### Choosing the thickness of a film with (11-20) faces that gives MgZn3Se2S2 (P3m1) a target minimum direct gap

Suppose we need MgZn3Se2S2 (P3m1) with a minimum direct gap of 3.282 eV, within 0.040 eV. Which thickness of a film with (11-20) faces achieves this? Calculations with HSE06@PBE in GPAW will tell. Structural relaxation was not part of these runs: it had been done before with PBEsol. Calculations are available only at the following settings: 3.9, 5.9, 7.8 and 9.8 Å.

A first calculation at 3.9 Å returns 4.058 eV. Here the first result is too high, and it came from an extreme setting. That leaves settings on one side only. Taking 7.8 Å next, we obtain 3.454 eV. That step went the right way but not far enough, so the next run is at 9.8 Å, further on. It gives 3.305 eV. We have reached the target of 3.282 eV within the tolerance, so we stop.

All of the runs discussed in the steps above are summarised in the table that follows, in the order they were made.

| thickness (Å) | minimum direct gap (eV) |
|---|---|
| 3.9 | 4.058 |
| 7.8 | 3.454 |
| 9.8 | 3.305 |